We want the minimum direct gap of PbTiO3 (P4mm) at 3.44 eV, within 0.02 eV, and need the strain along [001] under uniaxial stress that gets us there. Method: GLLB-SC, program: GPAW. All geometries had been relaxed with PBEsol before this step. The available settings are limited to -3.6, -2.4, -1.2 and 0 %, and the answer must be sought among these.

We started at 0 % and got 3.66 eV. Since the first run already used an extreme setting and its value was too high, the search can only move one way. -1.2 % is next and gives 3.55 eV.

Drawing a straight line through the last two points puts the target near -2.4 %. So next is -2.4 %: 3.45 eV. Close enough to 3.44 eV, so we're done.

To keep track, the runs just described are listed here in the order they were made.

```
strain (%)  minimum direct gap (eV)
0                              3.66
-1.2                           3.55
-2.4                           3.45
```